We search 13 crystals of space group R-3m for a Fermi velocity of 3.3 ×10⁵ m/s. The tolerance is 0.1 ×10⁵ m/s. Candidates are calculated one after the other with WC in FLEUR. Structural relaxation was done separately, with LDA.

Below, each candidate appears with its known mean atomic mass.

| candidate | mean atomic mass (u) |
|---|---|
| Ru2N | 72.0 |
| Fe3Rh | 67.6 |
| W2N | 127.2 |
| FeNi | 57.3 |
| Mo2N | 68.6 |
| NiCu | 61.1 |
| Ta2N | 125.3 |
| Fe3Pt | 90.7 |
| MnNi | 56.8 |
| Fe3Co | 56.6 |
| ZnCu3 | 64.0 |
| Fe3Pd | 68.5 |
| MnFe3 | 55.6 |

Earlier results for crystals of space group R-3m show that a higher mean atomic mass mostly goes with a higher Fermi velocity. This guides the choice. For NiCu, the first candidate, the Fermi velocity is 3.6 ×10⁵ m/s. This is too high, so a crystal with a lower mean atomic mass is next: FeNi, with 57.3 u. It gives 3.3 ×10⁵ m/s. It meets the target within the tolerance. The search ends after two runs.